This search sought the biaxial strain in the (10-10) plane giving Hf (hcp) a strain normal to the plane of 1.24 %, within 0.10 %. All runs used PET-OMAD-S with UPET. Runs were possible only at -1.5, -0.75, +0.75 and +1.5 %.

The first run, at +1.5 %, gave -1.49 %. The last value came out too low. As a crystal that is stretched in a plane usually gets thinner across it, the appropriate side was clear, and +0.75 % produced -0.60 %. From a straight line through the last two points, the target lay at about -0.80 %. A run at the nearest available setting, -0.75 %, returned 0.61 %. A linear estimate from the last two runs put the target near -1.53 %. The run at -1.5 %, the closest setting available, gave 1.25 %. The result fell inside the tolerance, so no further runs were made. The search took four runs.